### Matching a required formation energy within crystals of four elements

For 11 crystals of four elements I look for a formation energy of −0.76 eV/atom, allowing 0.08 eV/atom. The formation energy is calculated in VASP with r2SCAN, one candidate after another.

The mean nearest-neighbour distance of each candidate is known from earlier calculations and is listed below.

| candidate | mean nearest-neighbour distance (Å) |
|---|---|
| NaLaSn2O6 (Imm2) | 2.119 |
| GaGe2SbTe5 (Cm) | 2.722 |
| Mg2Ge2Te3S3 (Cm) | 2.487 |
| CaMg2S3O12 (P6_3/m) | 1.581 |
| HfTiSiC (R3m) | 2.316 |
| Al3Ga2AsP4 (Imm2) | 2.377 |
| Zn5Te2Se2S (Imm2) | 2.477 |
| AlGa2Au3O6 (C2/m) | 1.981 |
| Ti3WSi2Ge2 (Pmm2) | 2.635 |
| Ba2YInSe5 (Cmc2_1) | 2.812 |
| Ca2NiWO6 (I4/m) | 2.029 |

I choose candidates with the help of earlier results for crystals of four elements: in these, the mean nearest-neighbour distance and the formation energy mostly rise together, so a larger mean nearest-neighbour distance points to a higher formation energy.

I start with Al3Ga2AsP4 and obtain −0.63 eV/atom. The value exceeds the target. Next comes HfTiSiC, with a smaller mean nearest-neighbour distance of 2.316 Å, and it gives −0.77 eV/atom. With −0.77 eV/atom, HfTiSiC meets the target of −0.76 eV/atom. The search took two runs.